My aim in this section is to find the share of Se replaced by Te at which ZrHf2Se5S (Cm) attains a density of states near the Fermi level of 0.21 states/eV per atom, to within 0.01 states/eV per atom. The calculations were done with rev-vdW-DF2, using VASP. The available data are limited to the settings 20, 60, 80 and 100 %.

The first run, at 60 %, gives 0.23 states/eV per atom. The value is above the target, and a single run does not show which way to go. A second calculation at 20 % gives 0.17 states/eV per atom. Between 20 % and 60 %, which are adjacent among the available settings, the result passes through 0.21 states/eV per atom, but neither setting gives a value within the tolerance. I therefore report 60 % as the closest, with 0.23 states/eV per atom. Linear interpolation places the target at about 47 %.